The question is at which pressure the maximum zone-centre phonon frequency without LO shift of GaSb (P4/mmm) comes to 103.1 cm⁻¹, within 2.0 cm⁻¹. It is settled by PBEsol calculations run in VASP. Runs are possible only at 0, 1.5, 3 and 6 GPa.

First run at 1.5 GPa gives 113.7 cm⁻¹. The result lies above the target, so a second run at 3 GPa is needed to find the direction. It gives 123.0 cm⁻¹. Following a straight line through the last two runs, about −0.2 GPa should hit the target. At 0 GPa, the nearest setting available, the result is 103.8 cm⁻¹. The search ends with this run, as the result lies within the tolerance.

The runs, in the sequence they were carried out:

```
pressure (GPa)  max. phonon at Γ, no LO shift (cm⁻¹)
1.5                                            113.7
3                                              123.0
0                                              103.8
```